## Searching among crystals that contain sulfur for a set value of band gap

We look for a crystal among 13 crystals that contain sulfur whose band gap is 0.7 eV, to within 0.1 eV. Each candidate is calculated in turn, using HSE06+D3(BJ)-ATM in the unnamed code. Structural relaxation was done separately, using PBE+D3(BJ). The table below lists the mean atomic mass of each candidate, which is already known.

| candidate | mean atomic mass (u) |
|---|---|
| In2SeS (P-3m1) | 85.2 |
| Ga12Te9SeS2 (P31m) | 88.7 |
| Mo2TeSe2S (P3m1) | 84.9 |
| ZnIn2S4 (P6_3mc) | 60.5 |
| W4MoS10 (Cm) | 76.8 |
| ZrHfSn2S8 (Pm) | 63.6 |
| BiSbSe2S (R3m) | 104.1 |
| BiSbSeS2 (R3m) | 94.8 |
| Sn4Se3S5 (Pm) | 72.7 |
| PtW3Se6S2 (P3m1) | 107.0 |
| W3MoSe6S2 (P3m1) | 98.8 |
| Ga4Te3S (P3m1) | 86.7 |
| WMoSe3S (P3m1) | 91.5 |

Within crystals that contain sulfur, the mean atomic masses and band gaps from earlier results mostly move in opposite directions. A higher mean atomic mass thus points to a smaller band gap. This guides which candidate is tried next.

Candidate one is Mo2TeSe2S. Its calculated band gap is 0.9 eV. The value is above the target. The next candidate needs a higher mean atomic mass. Ga12Te9SeS2 has 88.7 u and gives 0.9 eV. The result exceeds the target. So we choose BiSbSeS2, whose mean atomic mass is higher at 94.8 u. Its result is 0.6 eV. The tolerance is met by this crystal. The search took three runs in total.